## MgCdSe2 (I-42d): thickness of a film with (110) faces required for a specified minimum direct gap

The minimum direct gap of MgCdSe2 (I-42d) depends on the thickness of a film with (110) faces, and PBE runs in GPAW are used to find where it reaches 2.65 eV, within 0.04 eV. The crystal structures were relaxed beforehand with a different method, PBEsol. Only the settings 4.2, 8.5, 12.7 and 17 Å are supported for runs.

The first run, at 12.7 Å, gives 1.93 eV.

This is too low, and one run does not show which way to go. A second run at 8.5 Å gives 2.09 eV.

The direction was right, the step too small. Continuing to 4.2 Å gives 2.65 eV.

With this result inside the tolerance, the workflow finishes after three runs.

Each run mentioned so far is listed below, ordered by the time it was made.

| thickness (Å) | minimum direct gap (eV) |
|---|---|
| 12.7 | 1.93 |
| 8.5 | 2.09 |
| 4.2 | 2.65 |